For Nb2VN3 (P-3m1) we seek the pressure that brings its lattice parameter a to 3.0171 Å, allowing a tolerance of 0.0009 Å. The calculations are run with PBEsol in VASP. We are restricted to the settings 0, 1.5, 3 and 6 GPa, since runs are possible at these and at no others.

At 0 GPa the calculation gives 3.0258 Å. As the current value is too high and pressure usually shortens the lattice parameters, the search moves to 1.5 GPa. This gives 3.0212 Å. A straight line through the last two runs reaches the target at about 2.8 GPa. The nearest available setting is 3 GPa, which gives 3.0167 Å. This meets the target of 3.0171 Å within the tolerance, and the search ends after three runs.

All of the calculations discussed so far are summarised below, in the order in which they were made.

| pressure (GPa) | a (Å) |
|---|---|
| 0 | 3.0258 |
| 1.5 | 3.0212 |
| 3 | 3.0167 |